Here the question is at which strain along [110] under uniaxial stress the volume per atom of ZnAl2S4 (spinel) comes to 18.38 Å³ (within 0.01 Å³). Calculations with PET-OMat-S in UPET provide the answer. Runs are available at -0.8, 0, +0.8 and +1.6 % and at no other settings.

A first run at 0 % returns 18.31 Å³.

The value so far is too low. Since stretching a crystal usually gives it more volume, the next run moved to +0.8 %, which gave 18.38 Å³. That result lies within the tolerance, and no further runs were needed. The search took two runs in total.